Selecting from crystals of space group Cm that contain nitrogen by band gap

Among 9 crystals of space group Cm that contain nitrogen, one with a band gap of 0.84 eV (tolerance 0.09 eV) is sought. The band gap is calculated candidate by candidate using revPBE in GPAW. All structures used here had previously been relaxed with PBE. Known values of mean atomic mass for the candidates are as follows.

\begin{tabular}{lr}
\hline
candidate & mean atomic mass (u) \\
\hline
Al5Ga3N8 & 28.51 \\
AlGaIn2N4 & 47.80 \\
W5Mo3N8 & 82.44 \\
YAlIn2N4 & 50.19 \\
Ga4AsN3 & 49.48 \\
GaIn3N4 & 58.78 \\
Sc3GaN4 & 32.58 \\
Sc2In3BN6 & 44.10 \\
Sc2Al3BN6 & 22.14 \\
\hline
\end{tabular}

Earlier results for crystals of space group Cm that contain nitrogen show that those with a higher mean atomic mass mostly have a smaller band gap, which guides the choice of candidate.

1. Starting with GaIn3N4, the result is 0.00 eV.
2. Since this lies below the target, the next candidate is AlGaIn2N4, with a lower mean atomic mass of 47.80 u. It gives 0.77 eV.

At 0.77 eV, AlGaIn2N4 falls within the tolerance, and the search ends after two runs.